Which of 8 films that contain tin has an electron affinity of 5.9 eV, within 0.1 eV? The electron affinity is calculated with PBEsol in VASP, one candidate at a time. The mean nearest-neighbour distance of each candidate is known from earlier calculations and is listed below.

| candidate | crystal structure | film | mean nearest-neighbour distance (Å) |
|---|---|---|---|
| SnSeS(110) | Imma | 8.0 Å | 2.5573 |
| Sr2TiSnO6(100) | I4/m | 5.6 Å | 2.0056 |
| SnO2(0001) | P3_221 | 10.4 Å | 1.9462 |
| ZnSnAs2(110) | I-42d | 10.3 Å | 2.4845 |
| SnSiO4(100) | Pmn2_1 | 8.9 Å | 1.8128 |
| RbSn3(0001) | P6_3/mmc | 5.4 Å | 3.2371 |
| Sn2Sb2Te5(010) | Cm | 6.2 Å | 2.8420 |
| SnS2(110) | I-42d | 10.2 Å | 2.3537 |

In earlier results for films that contain tin, the electron affinity is mostly smaller when the mean nearest-neighbour distance is larger. This relation is used to select the next candidate. The first candidate is ZnSnAs2(110), with a calculated electron affinity of 4.6 eV. The value lies below the target, so Sr2TiSnO6(100), whose mean nearest-neighbour distance is smaller at 2.0056 Å, is calculated next. It gives 2.4 eV. The result of Sr2TiSnO6(100) did not follow the working rule and moved away from the target. Other factors besides the mean nearest-neighbour distance are involved, and further candidates are calculated. With the result too low, the search turns to a smaller mean nearest-neighbour distance. SnSiO4(100), with 1.8128 Å, gives 5.9 eV. The search ends here, since this crystal meets the target within the tolerance.